Screening crystals that contain aluminium for a target mean nearest-neighbour distance

Goal: a mean nearest-neighbour distance of 1.87 Å, within 0.03 Å, among 14 crystals that contain aluminium. One candidate per run, calculated with r2SCAN in the unnamed plane-wave code. The mean atomic mass is available for all candidates beforehand:

| candidate | mean atomic mass (u) |
|---|---|
| Al2PN (P-4m2) | 25 |
| HfAlPd6 (P4/mmm) | 105 |
| AlGaBiAs (R3m) | 95 |
| TiAlWC (P-6m2) | 68 |
| Lu3AlO6 (R-3) | 65 |
| Al6SbAsP4 (Cm) | 40 |
| Sc2AlInO6 (P-6m2) | 33 |
| LuAlGa2O6 (Cm) | 44 |
| Al4NiCuPt2 (Amm2) | 78 |
| AlInTe2 (R-3m) | 99 |
| Sc3AlBN5 (Cm) | 24 |
| AlGaInP3 (C222_1) | 51 |
| Al2GaSb2As (Imm2) | 74 |
| ScAlGa2N4 (P3m1) | 33 |

Among crystals that contain aluminium, earlier results show that a higher mean atomic mass mostly goes with a larger mean nearest-neighbour distance. This guides the choice of candidates.

The search starts with AlInTe2, whose mean nearest-neighbour distance comes out as 2.97 Å. Since the value is too high, the next candidate is Sc3AlBN5, whose mean atomic mass is lower (24 u). Result: 1.87 Å. This crystal is the one sought, and the search ends.